# A scan over the strain along [001] under uniaxial stress to reach a wanted uniaxial stress for Ni3Pd (Cmmm)

The question here is at which strain along [001] under uniaxial stress the uniaxial stress of Ni3Pd (Cmmm) reaches 1.123 GPa, within 0.200 GPa. We answer it with MACE-MPA-0 calculations in MACE 0.3.16. Runs can be done at -1, -0.5, +0.5 and +1 %, but not at any setting in between or beyond.

We start at -0.5 % and get -1.150 GPa. The value we have is too low, and we know that more stretching needs more tensile stress. That points us to +1 %. This run gives 2.053 GPa. From a straight line through the two latest results, the target should be reached at about +0.56 %. Running at +0.5 %, the nearest option, gives 1.069 GPa. That meets the target of 1.123 GPa. The search is complete after three runs.